## Finding the biaxial strain in the (001) plane at which Li2PtF6 (P4_2/mnm) has the desired minimum optical phonon frequency

At what biaxial strain in the (001) plane does the minimum optical phonon frequency of Li2PtF6 (P4_2/mnm) reach 57.8 cm⁻¹, within 0.7 cm⁻¹? This is determined by calculations with PBEsol in VASP 6.6.1. Calculations are possible at 0, +1, +2 and +3 % and at no other settings.

The search begins at 0 %, with a result of 47.7 cm⁻¹. Since the first run was made at an extreme setting and returned a value that was too low, the search can continue in one direction only. The next run used +2 % and gave 58.3 cm⁻¹. This value meets the tolerance, and no further runs are needed.